# Bromine-doped crystals screened for a wanted maximum gap near the Fermi level

We searched 12 bromine-doped crystals for one with a maximum gap near the Fermi level of 0.509 eV, within 0.100 eV. Each candidate was calculated in turn with HSE06 in the unnamed plane-wave code.

The candidates and their change in volume per atom, taken from earlier calculations, are given below.

```
candidate     crystal structure                      defect  change in volume (%)
HfNb3O6                     R-3  Br-doped, cell of 40 atoms                 2.159
Ag2HgSiSe2S2                 C2  Br-doped, cell of 32 atoms                 3.507
LiH3C3N3ClO3                R3m  Br-doped, cell of 56 atoms                 2.466
CuInS2                    P-4m2  Br-doped, cell of 32 atoms                 2.993
Ba5Ta4O15                 P-3m1  Br-doped, cell of 24 atoms                 7.684
BeTe                zinc blende  Br-doped, cell of 54 atoms                -0.344
GeS2                      I-42d  Br-doped, cell of 48 atoms                 2.289
BaTiO3                      R3m  Br-doped, cell of 35 atoms                 5.761
ZnAg2SnS4                 I-42m  Br-doped, cell of 32 atoms                 2.047
ZnCd5Se2S4                   Cm  Br-doped, cell of 24 atoms                 3.663
CdGeP2                    I-42d  Br-doped, cell of 32 atoms                 2.316
InCuTe2                   I-42d  Br-doped, cell of 32 atoms                 1.208
```

The choice of candidates followed a trend from earlier results for bromine-doped crystals. In these, the change in volume per atom and the maximum gap near the Fermi level mostly rise together. We began with Br-doped BaTiO3, which gives 3.590 eV. The value is too high. The next candidate, Br-doped ZnAg2SnS4, has a smaller change in volume per atom of 2.047 % and gives 0.499 eV. This is the crystal that was sought.